This search varies the thickness of a film with (11-20) faces for NbN (WC type). The target mean nearest-neighbour distance is 2.1442 Å, within 0.0020 Å. Each run is a calculation with PBEsol in CP2K. Calculations can be done at 4.4, 5.9, 7.4 and 8.9 Å and at no other setting.

The search starts at 8.9 Å. The result is 2.1540 Å.

The first run used a setting at one end of the range. Its value was too high. Only settings on one side remain. The next run uses 7.4 Å. It gives 2.1433 Å.

This matches 2.1442 Å within the tolerance. The search stops after two runs.